Band gap of crystals that contain hafnium: search for a target value

Among 13 crystals that contain hafnium, one with a band gap of 0.356 eV, within 0.040 eV, was sought. Each candidate was calculated in turn with r2SCAN+rVV10 in VASP. These calculations used structures relaxed previously with r2SCAN+D3(BJ). The candidates, with their mean atomic mass as already known:

```json
[
  {"candidate": "ZrHf4Se10", "structure": "C2/m", "mean atomic mass (u)": 106},
  {"candidate": "ZrHfS4", "structure": "P1", "mean atomic mass (u)": 66},
  {"candidate": "ZrHfSe3S", "structure": "Cm", "mean atomic mass (u)": 90},
  {"candidate": "HfPtTe4", "structure": "P2/m", "mean atomic mass (u)": 147},
  {"candidate": "HfTeS", "structure": "C2/m", "mean atomic mass (u)": 113},
  {"candidate": "HfPtS4", "structure": "P2/m", "mean atomic mass (u)": 84},
  {"candidate": "HfPtSe4", "structure": "P2/m", "mean atomic mass (u)": 115},
  {"candidate": "ZrHf2TiSe8", "structure": "P2", "mean atomic mass (u)": 94},
  {"candidate": "Zr2HfTaSe8", "structure": "P2/m", "mean atomic mass (u)": 98},
  {"candidate": "Hf2Sn2Se5S3", "structure": "Cm", "mean atomic mass (u)": 90},
  {"candidate": "Hf2Sn2SeS7", "structure": "P3m1", "mean atomic mass (u)": 75},
  {"candidate": "HfTiSe2S2", "structure": "P2/m", "mean atomic mass (u)": 75},
  {"candidate": "ZrHf2TiS8", "structure": "P2/m", "mean atomic mass (u)": 63}
]
```

Previous results for crystals that contain hafnium indicated that the band gap mostly fell as the mean atomic mass rose, those with a higher mean atomic mass having a smaller band gap. The search followed this. Zr2HfTaSe8 came first and gave a band gap of 0.000 eV. Too low, so the search moved to a lower mean atomic mass, choosing Hf2Sn2SeS7 at 75 u. It gave 1.039 eV. The result was too high. Next came ZrHf2TiSe8, with a higher mean atomic mass of 94 u, which gave 0.374 eV. This was the crystal that was sought, and the search stopped after three runs.